In this example, runs with PBEsol in GPAW 26.7.0 are made at different settings of biaxial strain in the (001) plane until the density of states at the Fermi level of LaCo2As2 (I4/mmm) lies within 0.007 states/eV per atom of 0.498 states/eV per atom. The admissible settings are -1.5, 0, +1.5 and +3 %, and no values between them are computed.

A first calculation at -1.5 % gives 0.592 states/eV per atom. An extreme setting was used first, and the value it produced is above the target. Because no setting lies further out, the search proceeds inward to +1.5 %, which gives 0.446 states/eV per atom. From a linear estimate based on the last two runs, the target should be reached at roughly +0.4 %. The nearest available setting is 0 %, so the next run is made there. It gives 0.497 states/eV per atom. The result lies within the tolerance of the target value, and the search stops after three runs.